### Finding the strain along [001] under uniaxial stress that gives Ni3PtSi3Ge (Pm) the wanted mean nearest-neighbour distance

At what strain along [001] under uniaxial stress does the mean nearest-neighbour distance of Ni3PtSi3Ge (Pm) come to 2.3403 Å, within 0.0009 Å? This is settled by calculations with SIESTA using PBE. Because runs can be performed only at -3, -1.5, 0, +1.5 and +3 %, the discussion that follows is confined to these settings.

A calculation at +3 % provides the starting value of 2.3580 Å. The result so far was too high, and since stretching a crystal usually moves its atoms apart, the next run used +1.5 %, which gave 2.3532 Å. Linear estimation from the two most recent results places the target near -2.5 %. The closest setting on offer is -3 %, where the result is 2.3409 Å. This value is within the tolerance of the target, so no further runs were needed, and the search was complete after three runs.